At which share of Si replaced by Sn does the lattice parameter c of PtSi (Pnma) come to 5.9479 Å, within 0.0070 Å? This question is addressed by PBEsol calculations performed with the unnamed code. Runs are available exclusively at 0, 6.25, 12.5 and 25 %, and no intermediate settings were examined.

A first run is performed at 25 % and gives 6.0484 Å. With the extreme setting yielding an excessive value in the first run, the remaining candidates all lie on a single side. The subsequent calculation at 12.5 % returns 5.9841 Å. A linear estimate based on the last two runs places the target near 5.5 %. The closest setting available is 6.25 %, which yields 5.9462 Å. As this matches 5.9479 Å within the tolerance, the procedure is complete after three runs.

The table below collects every run reported here, in the sequence in which it was performed.

```
share replaced (%)   c (Å)
25                  6.0484
12.5                5.9841
6.25                5.9462
```